**Finding the share of Ca replaced by Sr that gives Ca4InBi (P4mm) a set lattice parameter c**

At which share of Ca replaced by Sr does the lattice parameter c of Ca4InBi (P4mm) come to 8.66 Å, within 0.02 Å? We find out with r2SCAN in VASP 6.6.1. Only a fixed set of settings is available: 0, 37.5, 50, 87.5 and 100 %.

At 87.5 % the calculation gives 8.77 Å.
This is above the target. We do not yet know the direction, so a second run at 37.5 % follows. It yields 8.58 Å.
The linear estimate from the last two runs is about 59 %. The nearest setting we can use is 50 %. The result is 8.67 Å.
The result is within the tolerance, so no further run is needed.